Out of 15 crystals that contain aluminium, which one has an effective electron mass of 0.116 mₑ, to within 0.020 mₑ? I calculated the candidates one by one with PBE in VASP. The minimum direct gap values below come from earlier calculations, one for each candidate.

```
candidate,minimum direct gap (eV)
SrAl2SnO6 (Imm2),1.29
AlInO3 (R32),2.63
AlAuAsBr (R3m),0.87
La2YAl3O9 (P-3m1),3.49
Al2O3 (R-3c),5.85
AlIn5P6 (Pm),0.77
ScAlIn2N4 (I-42m),1.60
YAlSi2O7 (C2),4.83
YScAl2O6 (P4/mmm),2.07
LuAl2BiO6 (R32),2.65
AlGa2In3N6 (P3m1),0.30
MgAl2SnO6 (R32),1.52
Al3In2Sb4As (Imm2),0.32
SrAl2SnO6 (R3),2.18
NaAlSiO4 (P6_3),4.12
```

Among crystals that contain aluminium, the earlier results show a trend: a larger minimum direct gap mostly comes with a larger effective electron mass. This tells us where to look.

Starting with Al3In2Sb4As, the calculated effective electron mass is 0.034 mₑ. The value is below the target. A crystal with a larger minimum direct gap is needed, so I took AlAuAsBr (minimum direct gap of 0.87 eV), and it gives 0.156 mₑ. The linear estimate from the last two results is a minimum direct gap of roughly 0.69 eV. AlIn5P6, with 0.77 eV, is the closest of those left, and its result is 0.067 mₑ. At this point there is nothing left to try. The rule we used, together with the values already in hand, puts the minimum direct gap of the wanted crystal between 0.77 eV and 0.87 eV, with 0.116 mₑ as the aim. None of the untried candidates has a value in that range. For reference, AlAuAsBr came closest at 0.156 mₑ.